Which strain along [001] under uniaxial stress gives Ge2Sn2TeSeS2 (Pm) a density of 5.187 g/cm³? A result within 0.005 g/cm³ counts as a hit. Runs are made with rev-vdW-DF2 in VASP 6.6.1. The runs are limited to -1.6, -0.8, 0, +0.8 and +1.6 %.

We start at 0 %. The result is 5.238 g/cm³. The result so far is too high. We know that stretching a crystal usually lowers its density. So the next run uses +0.8 %. It gives 5.212 g/cm³. A straight line through the last two runs reaches the target at about +1.57 %. The nearest available setting is +1.6 %. It gives 5.184 g/cm³. The result agrees with 5.187 g/cm³ within the tolerance. The search ends after three runs.

The following table summarizes each run from the steps above. Rows appear in the order of the calculations.

| strain (%) | density (g/cm³) |
|---|---|
| 0 | 5.238 |
| 0.8 | 5.212 |
| 1.6 | 5.184 |